The biaxial strain in the (110) plane required for HfN (rock salt) to have a product of resistivity and mean free path of 6.448 ×10⁻¹⁶ Ω m², within a tolerance of 0.010 ×10⁻¹⁶ Ω m², is found through a series of PBEsol calculations in the unnamed code. Runs can be carried out at -1.2, 0, +1.2 and +2.4 %, and at no other setting.

A first calculation at +2.4 % yields 6.852 ×10⁻¹⁶ Ω m². The value from the first run, made at the end of the available range, is too high. The search accordingly moves to the settings that remain on one side, beginning with 0 %, which gives 6.446 ×10⁻¹⁶ Ω m². This value lies within the tolerance of the target, so the search stops here. Between the calculated points, the exact target of 6.448 ×10⁻¹⁶ Ω m² corresponds to roughly +0.01 %.